Calculations with rigid-ion Morse, performed in LAMMPS 22 Jul 2025, are used to locate the strain along [1-100] under uniaxial stress at which NiO (R-3m) has a volume per atom of 9.23 Å³, within 0.01 Å³. Within this study, a crystal can be computed at -0.75, 0, +0.75 and +1.5 % only.

At 0 %, the starting point, the calculation returns 9.19 Å³. It is well established that stretching a crystal usually gives it more volume. As the current result was too low, the setting +1.5 % was the sensible next choice, and it returned 9.26 Å³. Drawing a straight line through the last two points places the target near +0.86 %. The run is made at +0.75 %, the nearest possible setting, and returns 9.23 Å³. That is close enough to the target of 9.23 Å³, so the search stops after three runs.

Taken together, the runs described above are set out in the table that follows, in chronological order.

\begin{tabular}{lr}
\hline
strain (\%) & volume per atom (Å³) \\
\hline
0 & 9.19 \\
1.5 & 9.26 \\
0.75 & 9.23 \\
\hline
\end{tabular}